**Which of the crystals of space group R-3m meets a minimum optical phonon frequency target**

One candidate at a time, the minimum optical phonon frequency is calculated with PBEsol+D3 in SIESTA until one of 9 crystals of space group R-3m gives 222.75 cm⁻¹ within 4.00 cm⁻¹.

Bulk modulus of each candidate, from earlier calculations:

```json
[
  {"candidate": "Ca2AsBr", "bulk modulus (GPa)": 40.31},
  {"candidate": "SrMgSe2", "bulk modulus (GPa)": 56.19},
  {"candidate": "As2Te2Se", "bulk modulus (GPa)": 54.34},
  {"candidate": "P2Te2Se", "bulk modulus (GPa)": 51.85},
  {"candidate": "LiInO2", "bulk modulus (GPa)": 103.01},
  {"candidate": "MgGeN2", "bulk modulus (GPa)": 191.33},
  {"candidate": "NaAgBr2", "bulk modulus (GPa)": 35.34},
  {"candidate": "Ca2AsCl", "bulk modulus (GPa)": 39.31},
  {"candidate": "LiInS2", "bulk modulus (GPa)": 58.22}
]
```

The choice of candidate relies on earlier results for crystals of space group R-3m, in which a higher bulk modulus mostly came with a higher minimum optical phonon frequency.

Run 1: P2Te2Se. Result 66.99 cm⁻¹. Being below the target, this result points to a crystal with a higher bulk modulus. MgGeN2, whose bulk modulus is 191.33 GPa, gives 221.30 cm⁻¹. The target was 222.75 cm⁻¹, and this crystal meets it. Search stopped after two runs.